Which of 12 films with (100) faces has an ionisation energy of 6.64 eV, within 0.10 eV? To answer this, the ionisation energy is calculated with PBE0@PBE in GPAW for one candidate after another. The crystal structures had been relaxed with PBEsol before these calculations were run. The table below lists the band gap of every candidate, taken from earlier calculations.

| candidate | crystal structure | film | band gap (eV) |
|---|---|---|---|
| YPO4(100) | – | 10 Å, O at the surface | 7.6 |
| Hf3SiO8(100) | Cmmm | 9.9 Å | 4.5 |
| LaTaSi2O8(100) | I-4m2 | 10.3 Å | 5.7 |
| K2PtH4(100) | I4/mmm | 14.2 Å | 4.5 |
| AgBiSCl2(100) | Cmcm | 6.0 Å | 3.7 |
| Y2Si3N4O3(100) | P-42_1m | 11.4 Å | 3.6 |
| Ga3In2As5(100) | C2 | 18.5 Å | 2.0 |
| AlIn2SbP2(100) | Imm2 | 10.5 Å | 2.0 |
| GeSnO4(100) | Cmmm | 12.9 Å | 3.1 |
| TeSe5(100) | C2 | 21.0 Å | 1.5 |
| ZrO2(100) | P4_2/nmc | 9.0 Å | 5.6 |
| Cs2S3(100) | Cmc2_1 | 11.4 Å | 3.3 |

Among films with (100) faces, a larger band gap has mostly gone together with a higher ionisation energy in earlier results, and the search uses this to choose the next candidate.

Starting with K2PtH4(100), the calculated ionisation energy is 6.35 eV. Since the value is too low, the next choice is ZrO2(100), with a larger band gap of 5.6 eV. The result is 6.65 eV. This crystal meets the requirement, and the search ends here.